**Which of the crystals of space group P4/mmm has the wanted density: work so far**

Which of the 11 crystals of space group P4/mmm reaches a density of 5.9 g/cm³, within 0.2 g/cm³? We answer this by calculating candidates one at a time with PBEsol in GPAW.

Below is the mean atomic mass of each candidate, which is available before any of the new calculations.

```
candidate  mean atomic mass (u)
Fe6RuGe                    63.6
MgTiIn2O6                  39.8
MgZnSeS                    50.2
InPbSe2                   120.0
ScInN2                     46.9
Ti2TaNbC4                  52.2
GaFe2Co3                   59.7
BaHf2SnO6                  70.9
SrCrO2                     42.9
Pb2SbF                    138.8
Ca3BN3                     24.7
```

Among crystals of space group P4/mmm, a higher mean atomic mass has mostly gone together with a higher density in earlier results. That trend helps decide which candidate to try next.

The first candidate is Ti2TaNbC4, and its density comes out as 8.3 g/cm³. The result is above the target, which points to a crystal with a lower mean atomic mass. Next is Ca3BN3 (24.7 u), giving 2.9 g/cm³. A linear estimate from the two most recent results gives a mean atomic mass of about 40.0 u. The nearest remaining crystal is MgTiIn2O6, with 39.8 u, and it gives 5.8 g/cm³. That matches the target of 5.9 g/cm³ within the tolerance, and the search ends after three runs.